Calculations with SIESTA, using BLYP, are performed candidate by candidate in order to find which of 11 crystals that contain fluorine has a mean nearest-neighbour distance of 2.19 Å, within 0.02 Å. The candidates, together with their mean atomic mass, already known, are set out below.

| candidate | structure | mean atomic mass (u) |
|---|---|---|
| Cs2NaFeF6 | Fm-3m | 45.86 |
| PbF2 | fluorite | 81.73 |
| ZnF2 | fluorite | 34.46 |
| Rb2NaFeF6 | Fm-3m | 36.38 |
| CdF2 | fluorite | 50.14 |
| Cs4HI2F | Cmmm | 100.68 |
| SrF2 | fluorite | 41.87 |
| CaF2 | fluorite | 26.02 |
| InF3 | ReO3 type | 42.95 |
| AlCuF4 | Cmmm | 27.75 |
| Cs2NaCrF6 | Fm-3m | 45.48 |

For crystals that contain fluorine, previous results indicate that the mean nearest-neighbour distance tends to be larger when the mean atomic mass is higher. This tendency informs which candidate is tried.

First in line is InF3, with a calculated mean nearest-neighbour distance of 2.11 Å. As the result falls short of the target, the next candidate should have a higher mean atomic mass. CdF2, with 50.14 u, yields 2.40 Å. A linear estimate places the target at a mean atomic mass of about 44.93 u, and the remaining candidate nearest to it is Cs2NaCrF6, whose mean atomic mass is 45.48 u. Its result is 2.25 Å. The search therefore closes here. For the wanted crystal, the evidence gathered thus far and the guiding rule indicate a mean atomic mass somewhere between 42.95 u and 45.48 u, and no remaining candidate has one in that interval. The nearest value obtained was 2.25 Å, for Cs2NaCrF6.